The task was to find which of 11 crystals of four elements had an effective hole mass of 0.73 mₑ, within 0.07 mₑ. The effective hole mass was calculated with PW91 in SIESTA for one candidate at a time.

We started from the minimum direct gap of the candidates, which earlier calculations had already provided, as given below.

```
candidate    structure  minimum direct gap (eV)
Li2TaNbO6           R3                      3.4
Al4Ga2As5P          Cm                      1.1
LuSc2BiO6          R32                      1.7
La4Se3S2O2        Amm2                      1.0
BaCaTi2O6           Pm                      2.4
SrZrAl2O6       P4/mmm                      2.3
Al2InAsP2         P3m1                      1.5
MgCd4Te2Se3        R3m                      0.4
Ba2HfTiO6         Amm2                      3.1
Be2HgSeS2         Imm2                      1.2
Mg3Cd2TeS4         R3m                      0.4
```

Earlier results for crystals of four elements showed that those with a larger minimum direct gap mostly had a larger effective hole mass, and this guided the choice of candidates. The calculation for the first candidate, Al2InAsP2, gave 0.25 mₑ. That was too low, so a crystal with a larger minimum direct gap came next: SrZrAl2O6, whose minimum direct gap was 2.3 eV. It gave 0.79 mₑ. This was the crystal in question, found after two runs.